### Finding the right biaxial strain in the (001) plane for a chosen volume per atom in WO3 (P4/ncc)

The goal is a volume per atom of 13.82 Å³ for WO3 (P4/ncc), give or take 0.04 Å³. The question is what biaxial strain in the (001) plane gets there. We use r2SCAN calculations in the unnamed plane-wave code to find out. Runs were possible at a fixed set of settings only. These were 0, +1.2, +2.4 and +3.6 %.

We start at +2.4 %. The result is 14.07 Å³. The search tries 0 % next and gets 13.54 Å³. The reason for this choice is simple. The value was too high, and stretching a crystal usually gives it more volume. A linear estimate puts the target at roughly +1.3 %. We try +1.2 %, the nearest setting, and get 13.80 Å³. This is close enough to the target of 13.82 Å³. The search stops after three runs.

Below is a list of every run, from first to last.

| strain (%) | volume per atom (Å³) |
|---|---|
| 2.4 | 14.07 |
| 0 | 13.54 |
| 1.2 | 13.80 |